The target is an in-plane stress of -3.414 GPa for TiSiC2 (R3m), with a tolerance of 0.600 GPa. The setting varied is biaxial strain in the (0001) plane. Each run is a PBEsol calculation in GPAW 26.7.0. Only -1.5, -0.75, +0.75 and +1.5 % can be used as settings.

The first run, at -1.5 %, gives -6.483 GPa. The value so far is too low. It is known that more stretching needs more tensile stress. The next setting is therefore +0.75 %. It gives 2.954 GPa. By a straight line through the last two results, the target lies at about -0.77 %. -0.75 % is the nearest setting that can be used. It gives -3.143 GPa. The search ends here, after three runs. The result is within the tolerance.